Locating a chosen energy above the bulk among sheets that contain selenium

This search looks for an energy above the bulk of 0.375 J/m², within 0.010 J/m², among 11 sheets that contain selenium. Each candidate is calculated in turn with PBE+D3(BJ) in GPAW. Earlier calculations give the layer spacing of each candidate, as listed below.

| candidate | form | layer spacing (Å) |
|---|---|---|
| NiSe | 3 layers | 5.1632 |
| InBiTeSe2 | 3 layers | 9.4873 |
| In2TeSe | 3 layers | 8.4911 |
| Bi2Te2Se | 3 layers | 9.9080 |
| TiTaSe2S2 | 2 layers | 5.9134 |
| Zr2Se3S3 | 2 layers | 9.0405 |
| Pt3SeS5 | 2 layers | 4.8336 |
| ZrHf2Se6 | 3 layers | 6.0781 |
| WMo3Se7S | 2 layers | 6.3361 |
| TaWSe2S2 | 2 layers | 6.2431 |
| ZrTiSe2S2 | 2 layers | 5.8316 |

In earlier results for sheets that contain selenium, a larger layer spacing usually accompanies a lower energy above the bulk. Candidates are chosen with this in mind.

We start with In2TeSe, which gives 0.327 J/m². The value lies below the target, so we move to a smaller layer spacing. TaWSe2S2 has 6.2431 Å and gives 0.604 J/m². Since the value is above the target, we try WMo3Se7S, with a larger layer spacing of 6.3361 Å. This gives 0.577 J/m². A total of three runs did not yield the wanted crystal. The search rule, together with these results, points to a layer spacing between 6.3361 Å and 8.4911 Å. None of the untried candidates has a layer spacing within these bounds. The result closest to the target was that of In2TeSe, at 0.327 J/m².